At which share of Se replaced by Te does PtSnSe2S2 (P3m1) have a volume per atom of 21.3 Å³? A deviation of up to 0.1 Å³ is accepted. The search uses PBE+D3(BJ) calculations run in VASP 6.6.1. Calculations can be performed at 0, 37.5, 50, 87.5 and 100 % and at no other setting.

At 37.5 %, the first run gives 22.0 Å³. This value is too high. One run does not show which way to go. A second run is therefore made at 0 %. It gives 21.3 Å³. This matches the target of 21.3 Å³ closely enough. The search ends.